Volume per atom of AlGa4As5 (Cm) as a function of strain along [010] under uniaxial stress

At what strain along [010] under uniaxial stress does the volume per atom of AlGa4As5 (Cm) come to 23.73 Å³, within 0.03 Å³? Calculations with PBE in GPAW 26.7.0 answer this. The computed data cover only the settings -2, -1, 0, +1 and +2 %.

The first run, at +1 %, gives 24.04 Å³. It is known that stretching a crystal usually gives it more volume. As the value obtained so far is too high, 0 % is chosen next and yields 23.91 Å³.

A straight line through the last two runs reaches the target at about -1.4 %, and the nearest available setting, -1 %, gives 23.78 Å³. The last step went the right way but not far enough, so -2 % is next, giving 23.65 Å³. The target of 23.73 Å³ falls between the results of the neighbouring settings -2 % and -1 %, and the search ends without a setting that meets it. Linear interpolation suggests about -1.4 %. Of the two, -1 % is closer, with 23.78 Å³.

The runs are tabulated below in order of execution.

| strain (%) | volume per atom (Å³) |
|---|---|
| 1 | 24.04 |
| 0 | 23.91 |
| -1 | 23.78 |
| -2 | 23.65 |